This entry seeks the biaxial strain in the (001) plane at which AlInCdO4 (Imma) has a strain normal to the plane of 1.4 %. A deviation of 0.3 % is accepted. The runs use PBE in VASP. Only the settings -2.4, -1.2, +1.2 and +2.4 % are available for runs.

At -2.4 % the result is 2.9 %. It is known that a crystal that is stretched in a plane usually gets thinner across it. The value reached so far is too high. The next run therefore uses +1.2 %. Its result is -1.4 %. Drawing a straight line through the last two results gives about -1.1 %. The closest setting available is -1.2 %. It yields 1.4 %. The tolerance is met. The search is complete after three runs.